# Looking through crystals of space group Pmma for the right maximum zone-centre phonon frequency without LO shift

Among 14 crystals of space group Pmma, we are looking for a maximum zone-centre phonon frequency without LO shift of 205.76 cm⁻¹, within 30.00 cm⁻¹, calculating one candidate after another with PET-OMat-S in UPET 0.3.1. We already have the volume per atom for all candidates from earlier work, as follows.

<table>
<tr><th>candidate</th><th>volume per atom (Å³)</th></tr>
<tr><td>InPd2Sb</td><td>19.52</td></tr>
<tr><td>ZrTiCu2</td><td>16.07</td></tr>
<tr><td>VWN2</td><td>9.54</td></tr>
<tr><td>NbPdSi2</td><td>15.30</td></tr>
<tr><td>CrSeO6</td><td>15.94</td></tr>
<tr><td>ZrHfCu2</td><td>17.26</td></tr>
<tr><td>FeNi2Pt</td><td>12.42</td></tr>
<tr><td>FeNi2Au</td><td>12.98</td></tr>
<tr><td>HfIrSi2</td><td>16.00</td></tr>
<tr><td>Ni3PdSiGe</td><td>12.55</td></tr>
<tr><td>ZrWN2</td><td>11.25</td></tr>
<tr><td>WMoO6</td><td>14.32</td></tr>
<tr><td>Ni3AuSn4</td><td>18.92</td></tr>
<tr><td>CuAuSn2</td><td>21.79</td></tr>
</table>

For crystals of space group Pmma, past results suggest that a lower maximum zone-centre phonon frequency without LO shift usually comes with a larger volume per atom. We pick candidates with that in mind.

First up is NbPdSi2, with a maximum zone-centre phonon frequency without LO shift of 391.82 cm⁻¹.

That is too high, so we moved to a crystal with a larger volume per atom: ZrHfCu2, at 17.26 Å³. It gives 224.79 cm⁻¹.

With that, we have found the crystal we wanted, and no further candidates need checking.